Using WC in SIESTA 5.4.2, we look for the share of Hg replaced by Mg that gives HgTe (zinc blende) a volume per atom of 34.219 Å³, within 0.040 Å³. Only a discrete set of settings can be examined here, namely 0, 25, 50, 75 and 100 %.

We begin at 100 % and obtain 33.991 Å³.

The first run used a setting at one end of the available range, and its value came out too low. Only the settings on one side of it therefore remain, and the next is 50 %, which gives 34.348 Å³.

A straight line through the last two runs reaches the target at about 68 %. The nearest setting available is 75 %, which gives 34.139 Å³.

Between the results for 50 % and 75 %, which are neighbours among the available settings, lies the target of 34.219 Å³. Neither result falls within the tolerance, so no setting satisfies the search. The nearer is 75 %, giving 34.139 Å³, and a straight line between the two results would reach the target at about 65 %.